Target for this search: a mean nearest-neighbour distance of 1.9351 Å for Al2Ga3InN6 (Cm), within 0.0010 Å, set by choosing the biaxial strain in the (001) plane. The runs are done with PBEsol in VASP. The available settings are -1, 0, +1 and +2 %, and runs at settings in between are not possible.

A first run at +2 % comes out at 1.9418 Å. The value so far is too high. Because stretching a crystal usually moves its atoms apart, the next run uses 0 %, which gives 1.9281 Å.

Using a straight line through the two latest results gives about +1.0 %, and the run at +1 %, the nearest setting, gives 1.9354 Å. The search is complete after three runs, since the value meets the tolerance.